Candidates: 8 crystals of the NiAs type. The minimum optical phonon frequency of each is calculated in turn with PBE in GPAW 26.7.0 until one reaches 67.1 cm⁻¹ within 4.0 cm⁻¹.

For each candidate, mean nearest-neighbour distance is already available from earlier calculations:

| candidate | mean nearest-neighbour distance (Å) |
|---|---|
| PtPb | 2.8281 |
| TiSe | 2.6073 |
| GaTe | 2.9659 |
| SnPb | 3.2046 |
| TaP | 2.5423 |
| PdSb | 2.7818 |
| FeTe | 2.6118 |
| ZrN | 2.2933 |

For crystals of the NiAs type, earlier results show that those with a larger mean nearest-neighbour distance mostly have a lower minimum optical phonon frequency. The next candidate is chosen on this basis.

First run: SnPb, giving 49.0 cm⁻¹. The last value is too low. Moving to a smaller mean nearest-neighbour distance, the next candidate is GaTe, with 2.9659 Å. It gives 64.4 cm⁻¹. This crystal meets the target of 67.1 cm⁻¹ within tolerance. The search ends after two runs.